This section determines the share of Ir replaced by Pt at which the lattice parameter c of Al3Ir (P6_3/mmc) reaches 7.739 Å, within 0.001 Å. The answer is obtained from r2SCAN calculations in the unnamed plane-wave code. The available runs are restricted to the settings 0, 5.56, 12.5 and 25 %.

The search starts at 0 %, where the result is 7.745 Å. Because the initial run was made at the extreme setting and its value was too high, the search could continue in one direction only. At 12.5 % the value is 7.736 Å. Drawing a straight line through the two most recent results gives about 8.3 % for the target. The run at 5.56 %, the nearest available setting, gives 7.739 Å. This lies within the tolerance, and the search is complete after three runs.